### Search over the strain along [11-20] under uniaxial stress for a target volume per atom of MgCdS2 (R-3m)

We searched for the strain along [11-20] under uniaxial stress that brought the volume per atom of MgCdS2 (R-3m) to 18.674 Å³, within 0.010 Å³, using PBE+D4 calculations performed with CP2K. The grid of settings comprised -2.4, -1.6, -0.8 and 0 % only.

The search began at 0 %, where the value was 18.741 Å³. Because stretching a crystal usually gives it more volume, and the result up to that point was too high, −1.6 % was chosen next. It gave 18.600 Å³.

From the last two points, a linear estimate put the target at roughly −0.76 %. The closest setting, −0.8 %, was used next and gave 18.671 Å³. The result met the target of 18.674 Å³ within the tolerance, so no further runs were made.

All runs described above are listed in the table below in the order in which they were performed.

| strain (%) | volume per atom (Å³) |
|---|---|
| 0 | 18.741 |
| −1.6 | 18.600 |
| −0.8 | 18.671 |